It was to be found which of 13 crystals that contain nitrogen reaches a band gap of 4.4 eV, within 0.2 eV. For this, the candidates were calculated one at a time with GLLB-SC, using GPAW. Structural relaxation had been carried out beforehand with r2SCAN. The following table lists the mean atomic mass of each candidate, as already known:

| candidate | structure | mean atomic mass (u) |
|---|---|---|
| ScAlGa2N4 | Pm | 33 |
| SnCN2 | R-3m | 40 |
| YAlInN3 | Imm2 | 45 |
| MoN2 | P6_3/mmc | 41 |
| Y2AlBN4 | Cm | 34 |
| Ge3Sn3N8 | C2 | 49 |
| Ge2SiN4 | Cc | 33 |
| YCN | C2/m | 38 |
| Si5Ge7N16 | P1 | 31 |
| Sn3N4 | I-43d | 59 |
| ZrGe5N8 | R-3m | 40 |
| Zn2SiSnN4 | Pc | 42 |
| Si3N4 | Fd-3m | 20 |

The candidates were chosen with the help of earlier results for crystals that contain nitrogen, in which a higher mean atomic mass mostly goes together with a smaller band gap.

The search was started with Sn3N4, which gave 1.1 eV. Too low, so the search moved to a lower mean atomic mass, choosing SnCN2 at 40 u. It gave 1.4 eV. To bring the result up, Si3N4 was taken next, as its mean atomic mass of 20 u is lower. It gave 5.9 eV. The last two results, joined by a straight line, reach the target at a mean atomic mass of about 27 u. The candidate nearest to this, Si5Ge7N16 (31 u), gave 5.2 eV. To bring the result down, Y2AlBN4 was taken next, as its mean atomic mass of 34 u is higher. It gave 3.6 eV. Too low a result was obtained, and the next candidate, ScAlGa2N4, was picked for its lower mean atomic mass of 33 u. Its result is 4.5 eV. This lies within the tolerance, and the search was stopped after six runs, with this crystal as the result.